It is to be determined which of 13 crystals of space group Cm reaches a band gap of 3.11 eV, with a tolerance of 0.09 eV. The calculations are run one candidate at a time in GPAW 26.7.0, with HSE06@PBE. The calculations were done on structures that had previously been relaxed with r2SCAN. For each candidate, the mean atomic mass is known beforehand. These values are listed here.

```
candidate     mean atomic mass (u)
Ga5AsP4                         55
Al2GaBSb4                       78
Al2PN                           25
Cd6TeSe2S3                      88
Al5GaSbAs3P2                    51
AlGaIn4Sb2P4                    77
Al3Ga3Sb2As4                    69
Al5InAs5P                       55
AlInSbP                         74
La4SeS3O4                       66
CaMgMo2N6                       34
PbSb2S3O3                       66
Y2SiGeO7                        36
```

For crystals of space group Cm, earlier results indicate that the band gap is mostly smaller when the mean atomic mass is higher. This trend was applied when selecting candidates. A first calculation for Al5GaSbAs3P2 yields 1.58 eV. Since the value is too low, a lower mean atomic mass is looked for. CaMgMo2N6 (34 u) is chosen and gives 1.12 eV. With CaMgMo2N6, the result moved away from the target instead of toward it. The mean atomic mass is evidently not all that counts, and further candidates are tried. With the result below the target, Al2PN is calculated next, as its mean atomic mass of 25 u is lower. This yields 3.08 eV. This crystal is therefore the one that was sought, and the search ends after three runs.